The goal is the strain along [010] under uniaxial stress that brings the density of AlGa2InSb4 (Pmm2) to 4.923 g/cm³, within 0.005 g/cm³. We calculate with PBE in VASP 6.6.1. For this question, the data set offers runs at 0, +1.5, +3 and +4.5 % and nowhere else.

We start at 0 % and obtain 5.026 g/cm³. So far the result is too high. Because stretching a crystal usually lowers its density, the next run uses +1.5 % and obtains 4.989 g/cm³. A straight line through the last two runs reaches the target at about +4.2 %. The nearest available setting is +4.5 %, which gives 4.926 g/cm³. This value falls within the tolerance of the target, so the search ends here after three runs.